### Search among crystals of space group I2_12_12_1 for a given band gap

Goal: among 10 crystals of space group I2_12_12_1, find one with a band gap of 0.7 eV within 0.1 eV. The band gap is computed with PBEsol in SIESTA for one candidate after another.

The candidates and their mean nearest-neighbour distances, taken from earlier calculations, are listed below.

```
candidate  mean nearest-neighbour distance (Å)
CdAsP                                     2.44
ZnPbSbP                                   2.53
ScAlGa2P4                                 2.40
ZnGeSbP                                   2.46
GaInAsP                                   2.46
GaAgSeS                                   2.39
ZnSiSbP                                   2.40
MgGeSbAs                                  2.57
InAgTeS                                   2.59
ZnSnSbP                                   2.51
```

Earlier results for crystals of space group I2_12_12_1 show that those with a larger mean nearest-neighbour distance mostly have a smaller band gap. This relation guides the choice among the candidates.

Starting with MgGeSbAs, I obtain a band gap of 0.2 eV. The value lies below the target, which points to a smaller mean nearest-neighbour distance. The next candidate is ZnGeSbP, with 2.46 Å, and it yields 0.0 eV. This is against the rule of thumb: ZnGeSbP lies further from the target than before. Other factors besides mean nearest-neighbour distance play a part, so I keep searching. Since the result is below the target, I picked a crystal with a smaller mean nearest-neighbour distance: GaAgSeS, at 2.39 Å. It gives 0.7 eV. This is the crystal I was looking for, so the search ends here.